# Determination of the strain along [001] under uniaxial stress that gives GaIn2Sb3 (Pm) a specified transverse strain

At which strain along [001] under uniaxial stress does the transverse strain of GaIn2Sb3 (Pm) come to -0.59 %, within 0.06 %? Calculations with PET-OMat-S, performed in UPET, are used to answer this. Calculations are available only at the following settings: -3, -1.5, +1.5 and +3 %.

The starting point is -1.5 %. The result there is 0.33 %. With the result too high, the next setting is chosen on the side indicated by physics: a crystal that is stretched in one direction usually shrinks across it. The run at +1.5 % returns -0.31 %.

A straight line through the last two runs reaches the target at about +2.8 %. The nearest available setting is +3 %, which gives -0.58 %. This meets the tolerance, and the search is complete after three runs.